For Si5Ge3 (Cm), the question is which share of Si replaced by Sn gives a density of 5.50 g/cm³, to within 0.10 g/cm³. It is answered with SevenNet-l3i5 calculations in SevenNet 0.13.0. The available settings are limited to 0, 40, 60, 80 and 100 %.

The search starts at 40 %, which gives 4.48 g/cm³. Too low, but a single run cannot show which way to go. A second run at 60 % gives 4.90 g/cm³.

The straight line through the two most recent runs meets the target at about 89 %. At 80 %, the nearest setting, the result is 5.22 g/cm³. A straight line through the last two runs reaches the target at about 98 %. The nearest available setting is 100 %, which gives 5.46 g/cm³. That is close enough to 5.50 g/cm³, and the search finishes here.